Among 12 crystals that contain scandium, the aim is to find one whose maximum zone-centre phonon frequency without LO shift equals 381.4 cm⁻¹ to within 20.0 cm⁻¹. Candidates are calculated one after another with CHGNet 0.3.0+D3(BJ) in the chgnet package. Earlier calculations give the mean nearest-neighbour distance of each candidate, listed in the following table.

```
candidate	mean nearest-neighbour distance (Å)
Sc3Al3WO12 (R3)	1.92
ScAuSn (half-Heusler)	2.78
Sc3In3WO12 (R3)	2.03
Ca2ScPO6 (I4/m)	1.91
ScAl2N3 (P3m1)	1.92
Sc2AlN3 (P-3m1)	2.15
Ca2ScSbO6 (I4/m)	2.09
Sc2AlN3 (Immm)	2.11
Sc3Ga3WO12 (R3)	1.95
Ca2ScAsO6 (I4/m)	1.99
Ca2ScNbO6 (I4/m)	2.10
ScHO2 (Cmc2_1)	1.54
```

Among crystals that contain scandium, a larger mean nearest-neighbour distance mostly goes with a smaller value of maximum zone-centre phonon frequency without LO shift, according to earlier results. The search makes use of this.

First, Sc3Al3WO12 is calculated, giving a maximum zone-centre phonon frequency without LO shift of 868.7 cm⁻¹. To bring the value down, the next candidate is Ca2ScNbO6, with a larger mean nearest-neighbour distance of 2.10 Å. Its result is 853.0 cm⁻¹. This result is too high, so the next candidate has a larger mean nearest-neighbour distance: Sc2AlN3 (P-3m1), with 2.15 Å. It gives 671.5 cm⁻¹. Because the result is too high, ScAuSn is calculated next. Its mean nearest-neighbour distance of 2.78 Å is larger, and it yields 128.0 cm⁻¹. Taken together with the rule that guided the search, the results so far place the mean nearest-neighbour distance of the wanted crystal between 2.15 Å and 2.78 Å. None of the untried candidates has a mean nearest-neighbour distance in that interval, so the search ends here after four runs. The closest result was that of ScAuSn, at 128.0 cm⁻¹.